Target: a band gap of 7.8 eV, within 0.2 eV, among 13 crystals that contain nitrogen. Candidates are calculated sequentially with DD-r2SCANH in VASP. Structural relaxation was carried out separately, using HSE06, before the properties were calculated. The mean atomic mass of each candidate is already known and is listed below.

| candidate | structure | mean atomic mass (u) |
|---|---|---|
| Mg3SbN | Pm-3m | 41.74 |
| KN3 | R-3m | 20.28 |
| Mg2PN3 | Cmc2_1 | 20.27 |
| Mg3AsN | Pm-3m | 32.37 |
| GaBN2 | P-4m2 | 27.14 |
| AsNO | I2_12_12_1 | 34.98 |
| LiN3 | R-3m | 12.24 |
| Ge3N4 | P6_3/m | 39.13 |
| Ag3Te2C3SN3 | Cm | 57.41 |
| Si3N4 | P31c | 20.04 |
| GaB3N4 | P-43m | 19.77 |
| NaN3 | R-3m | 16.25 |
| CuCSN | P6_3mc | 30.41 |

Among crystals that contain nitrogen, a higher mean atomic mass has mostly gone with a smaller band gap in earlier results. The search uses this to decide which candidate to try.

The first candidate is Ge3N4, with a calculated band gap of 4.4 eV. Too low. The next choice is NaN3, whose mean atomic mass of 16.25 u is lower, and it yields 7.9 eV. That matches the target within the tolerance, and the search stops.